**Which biaxial strain in the (001) plane gives Ga5As4P (I-4) the wanted band gap**

The question here is which biaxial strain in the (001) plane brings the band gap of Ga5As4P (I-4) to 0.54 eV, within 0.02 eV. I ran PBE+D3(BJ) in GPAW 26.7.0 to find it. The crystal structures were relaxed beforehand with PBE, not with the method used here. The available runs cover -1.5, -0.75, 0, +0.75 and +1.5 % and nothing in between.

Starting at 0 %, I obtain 0.47 eV. Since the result is too low and one point gives no direction, I add a run at +0.75 %. It gives 0.36 eV. From a straight line through the last two runs I expect the target near -0.48 %, so I go to -0.75 %, the closest available. The result is 0.51 eV. Since the last step fell short, I continue to -1.5 % and get 0.55 eV. This result meets the target within the tolerance, and four runs were enough.